Which of 14 crystals that contain indium has an effective electron mass of 0.45 mₑ, within 0.02 mₑ? We answer this by calculating the effective electron mass of one candidate after another with PBE in CP2K 2026.2.

The following table lists the band gap of the candidates, taken from earlier calculations.

| candidate | band gap (eV) |
|---|---|
| HfInN2F (P-6m2) | 0.613 |
| YScAlInO6 (R3) | 3.578 |
| AlInP2 (Pmn2_1) | 1.428 |
| Al3InO6 (Pm) | 1.617 |
| Li7InO4 (C2/m) | 0.725 |
| Sc3InO6 (R-3) | 3.815 |
| AlGa2In3N6 (P1) | 0.780 |
| GaInBi2O6 (R3) | 1.614 |
| Lu2InSbO6 (R3) | 2.304 |
| ScAlInN3 (C2/c) | 1.981 |
| MgGaInO4 (R3m) | 1.775 |
| AlIn3As2P2 (Pmm2) | 0.346 |
| Sc4InN5 (I4/m) | 0.982 |
| GaIn2BiSe6 (R3) | 0.656 |

For crystals that contain indium, earlier results indicate that the effective electron mass is mostly larger where the band gap is larger. This trend guides the search.

1. The calculation begins with Sc3InO6 and yields 0.55 mₑ.
2. To lower the result, we select YScAlInO6, with a smaller band gap of 3.578 eV. Its value is 0.46 mₑ.

This crystal is therefore the one sought, found after two runs.